We want the pressure at which HfNiSi2Ge2 (F222) has a volume per atom of 15.418 Å³, to within 0.030 Å³. To find it we run PET-OMat-S in UPET at several settings. The setup allows runs at 0, 1.5, 3 and 4.5 GPa and at nothing in between.

Starting point: 0 GPa, which gives 15.598 Å³.
The current result is too high. It helps to recall that pressure lowers the volume per atom. Following that, we moved to 1.5 GPa, with a result of 15.400 Å³.
That is close enough to 15.418 Å³ to count, so the search ends after two runs.
For exactly 15.418 Å³, interpolation between the runs gives about 1.36 GPa.